**Matching a target band gap among crystals that contain calcium**

To identify which of 11 crystals that contain calcium has a band gap of 6.507 eV within 0.300 eV, we calculate the candidates one at a time with r2SCAN in the unnamed code. We use crystal structures that were previously relaxed with PBEsol.

Each candidate's mean atomic mass, known in advance, appears in the table below.

```
candidate	mean atomic mass (u)
CaCu2Sb2 (P-3m1)	82.1
Ca2ClF3 (R3m)	28.8
CaF2 (Pnma)	26.0
Ba2CaHf3O9 (Cmmm)	66.3
Ca2TiMn2O8 (C2/m)	28.1
CaHfAsBr (Pmm2)	93.3
Ca4Zr3HfS12 (Pm)	49.9
Ca2ZrHfS6 (Pmc2_1)	54.2
CaRuO3 (cubic perovskite)	37.8
CaF2 (rutile)	26.0
CaZn5CdCo5 (P3m1)	64.5
```

For crystals that contain calcium, earlier results link a higher mean atomic mass to a smaller band gap in most cases, which directs the search.

Starting with CaZn5CdCo5, we find a band gap of 0.000 eV.

Being below the target, this points to a crystal with a lower mean atomic mass, and CaF2 (Pnma), at 26.0 u, yields 8.800 eV.

The straight line through the last two results meets the target at a mean atomic mass of about 36.0 u, so CaRuO3, with 37.8 u, comes next. It gives 0.000 eV.

A linear estimate from the last two points suggests a mean atomic mass near 29.1 u. The closest remaining candidate is Ca2ClF3, at 28.8 u, giving 6.713 eV.

The result identifies this crystal as the one sought.